This search goes through 12 crystals of four elements one at a time, calculating the band gap with PBE0 in VASP 6.6.1, until one reaches 1.41 eV within 0.20 eV. The geometries used here come from an earlier relaxation with r2SCAN.

The mean atomic mass is available for all the candidates, as follows.

| candidate | mean atomic mass (u) |
|---|---|
| SrTiAl2O6 (R32) | 29 |
| Cu2ZnSnSe4 (I-4) | 78 |
| NaIn2AgSe4 (Pc) | 85 |
| ZrSi2GeO8 (P-1) | 29 |
| Bi4TeSeO4 (Cmmm) | 111 |
| Ba2NiWO6 (Fm-3m) | 61 |
| Y4HfGe3O14 (R-3m) | 44 |
| Cs2SrV4O12 (P4/mmm) | 39 |
| GaSbTeS2 (Imm2) | 77 |
| Y2AlGaO6 (R3) | 37 |
| Y3Sc2In3N8 (Cm) | 51 |
| V2GaBiO8 (P-1) | 42 |

Earlier results for crystals of four elements show that those with a higher mean atomic mass mostly have a smaller band gap, which guides the choice here.

1. The calculation for SrTiAl2O6, the first candidate, gives 3.82 eV.
2. Too high. Moving to a higher mean atomic mass, we try Ba2NiWO6 (61 u), which gives 4.99 eV.
3. Ba2NiWO6 went the wrong way, contrary to the rule of thumb. Clearly mean atomic mass does not settle the matter on its own, and we carry on. Since that is too high, Bi4TeSeO4 is run next for its higher mean atomic mass (111 u). It gives 1.29 eV.

That matches the target of 1.41 eV. Search closed after three runs.